### Finding the biaxial strain in the (0001) plane that gives TaNb2C3 (P-6m2) a desired volume per atom

Here the question is at which biaxial strain in the (0001) plane the volume per atom of TaNb2C3 (P-6m2) comes to 12.876 Å³ (within 0.040 Å³). Calculations with PBEsol in GPAW 26.7.0 provide the answer. Runs are available at -1.2, 0, +1.2 and +2.4 % and at no other settings.

Beginning at +2.4 %, we find 13.396 Å³. The value so far is too high. Since stretching a crystal usually gives it more volume, the next run moved to +1.2 %, which gave 13.126 Å³. The linear estimate based on the last two runs is about +0.1 %. Running at 0 %, the nearest setting on offer, gives 12.860 Å³. This is within the tolerance of the target value, so the search ends here after three runs.